# Finding the pressure that gives TaVSiC (R3m) a prescribed volume per atom

The question to be answered is at which pressure the volume per atom of TaVSiC (R3m) reaches 12.30 Å³, within 0.04 Å³. It is answered by calculations with PET-OMat-S in UPET 0.3.1. Only a limited set of settings is available for the calculations, namely 0, 5, 10 and 15 GPa.

First, the calculation is carried out at 5 GPa. The result is 12.57 Å³. It is known that pressure lowers the volume per atom. With the current value too high, the setting is therefore moved to 10 GPa, and 12.29 Å³ is obtained. This is within the tolerance, and the search is ended. If the results are interpolated, exactly 12.30 Å³ is expected at about 9.82 GPa.